The target is a band gap of 2.219 eV for AlP (zinc blende). A deviation of up to 0.010 eV is acceptable. We change the biaxial strain in the (001) plane and calculate with G0W0@PBEsol in VASP. Keep in mind how the structures were prepared. They were relaxed earlier with PBE. Keep in mind that only a few settings are available. They are 0, +0.75, +1.5 and +2.25 %.

We begin at 0 %. The first run gives 2.303 eV. The first run sat at one end of the range of settings, and its result came out too high. That leaves settings on one side only. The next run, at +1.5 %, gives 2.136 eV.

A linear estimate from the last two runs points to about +0.75 %. We cannot use that exact value. The closest setting is +0.75 %, and it gives 2.217 eV. This value lies within the tolerance. The search ends after three runs.

Here are all the runs from this text, one per row, in the order they were made.

| strain (%) | band gap (eV) |
|---|---|
| 0 | 2.303 |
| 1.5 | 2.136 |
| 0.75 | 2.217 |